### Finding the pressure that gives ZnSiN2 (Pna2_1) a set band gap

For ZnSiN2 (Pna2_1), we search for the pressure that brings the band gap to 4.214 eV. A result within 0.030 eV counts as a match. The method is LDA, and the program is SIESTA 5.4.2. The runs are limited to 0, 5, 10, 15 and 20 GPa.

The first result, at 0 GPa, is 3.880 eV. The search started at one end of the range, and the result was too low. That leaves only the settings on one side. I chose 5 GPa for the next run. The result was 4.062 eV.

Fitting a straight line to the last two runs, we expect the target at about 9.2 GPa. We run at 10 GPa, as close as we can get. The result is 4.230 eV. This is within the tolerance of the target, so the search ends.